### Mean nearest-neighbour distance of HfO2 (P2_1/c) as a function of pressure

For HfO2 (P2_1/c), the mean nearest-neighbour distance depends on the pressure. Using PBEsol in VASP 6.6.1, we search for the pressure that gives 2.049 Å, within 0.001 Å. Consider only 0, 3, 6 and 9 GPa, since runs at any other setting are not possible here.

Start with 0 GPa. The result is 2.065 Å.

The value so far is too high. Since pressure usually brings the atoms closer together, the next setting is 6 GPa. It gives 2.049 Å.

The value is accepted. In total, two runs were made.